Which of 11 crystals of space group I-4m2 has an elastic constant C12 of 20 GPa, within 5 GPa? The elastic constant C12 is calculated for one candidate at a time. The calculations use PET-OMAD-S in UPET.

Each candidate's mean nearest-neighbour distance comes from an earlier calculation. The table gathers these values.

| candidate | mean nearest-neighbour distance (Å) |
|---|---|
| VMoC | 1.9912 |
| In3SbP2 | 2.6063 |
| MoGeO4 | 1.9517 |
| AlIn4Sb5 | 2.7773 |
| AlGa2N3 | 1.9214 |
| B7PN6 | 1.5899 |
| Ge3Pb5C2 | 2.5322 |
| Ge2SnPb2C | 2.5064 |
| Hg5Se4S | 2.6240 |
| TiWC | 2.0526 |
| In2AgAsSe2 | 2.6119 |

Earlier results for crystals of space group I-4m2 show a trend. Those with a larger mean nearest-neighbour distance mostly have a lower elastic constant C12. This guides the choice.

The first candidate is AlGa2N3. Its elastic constant C12 comes out at 60 GPa. This lies above the target. A larger mean nearest-neighbour distance should help. TiWC is taken next, with a mean nearest-neighbour distance of 2.0526 Å. The result is 145 GPa. Against the rule of thumb, TiWC moved the result away from the target. The mean nearest-neighbour distance is not the only factor. The search continues. Since the value is above the target, the search moves to a larger mean nearest-neighbour distance. Hg5Se4S, at 2.6240 Å, yields 32 GPa. Too high. The next candidate needs a larger mean nearest-neighbour distance. That is AlIn4Sb5, at 2.7773 Å. Its result is 18 GPa. The search ends here. This crystal is the one sought.